## Finding the thickness of a film with (11-20) faces that gives ZrMoN2 (P-6m2) a chosen surface energy

For ZrMoN2 (P-6m2), we look for the thickness of a film with (11-20) faces that gives a surface energy of 1.794 J/m², accepting a deviation of 0.006 J/m². The runs are done with UPET 0.3.1 at the PET-MAD-S 1.6 level. For this question, only the settings 4.5, 6, 7.5 and 9 Å are open to us in the runs.

At 9 Å, the first calculation gives 1.725 J/m². We started at the edge of the range of settings, and the value obtained there falls short of the target. This leaves only one side open. The second step therefore takes 7.5 Å, and the calculation returns 1.796 J/m². That is close enough to the target, and no further run is needed.